### Finding a crystal with a chosen minimum direct gap among films that contain gallium

Which of 10 films that contain gallium has a minimum direct gap of 2.81 eV, within 0.09 eV? We calculate the minimum direct gap for one candidate at a time. Each run uses r2SCAN in the unnamed code.

The mean nearest-neighbour distance of each candidate was calculated earlier. The next table gives these values.

| candidate | crystal structure | film | mean nearest-neighbour distance (Å) |
|---|---|---|---|
| GaCdSbSe(11-20) | R3m | 6.5 Å | 2.54 |
| AlGaO3(11-20) | R-3 | 4.9 Å | 1.83 |
| GaInAg2Se4(100) | I-4 | 12.0 Å | 2.46 |
| NbGaO4(001) | P2/c | 12.4 Å | 1.90 |
| ScAlGaN3(11-20) | P3m1 | 8.1 Å | 1.90 |
| AlGa2AsP2(010) | – | 12 Å, As at the surface | 2.36 |
| AgGaS2(110) | I-42d | 14.0 Å | 2.32 |
| ScGa3C3(11-20) | P-6m2 | 6.9 Å | 1.98 |
| GaAlN2(11-20) | R3m | 6.3 Å | 1.84 |
| TaGaO4(001) | P2/c | 7.4 Å | 1.89 |

Among films that contain gallium, a larger mean nearest-neighbour distance mostly goes with a smaller minimum direct gap. This is known from earlier results. It guides the choice of candidates. First comes ScAlGaN3(11-20). The calculated minimum direct gap is 2.20 eV. Too low. We move to a smaller mean nearest-neighbour distance and choose GaAlN2(11-20) (1.84 Å). The result is 2.57 eV. The result is below the target. The next candidate should have a smaller mean nearest-neighbour distance. We take AlGaO3(11-20), whose mean nearest-neighbour distance is 1.83 Å. It gives 2.76 eV. The value agrees with 2.81 eV within the tolerance. So this crystal is the one we wanted.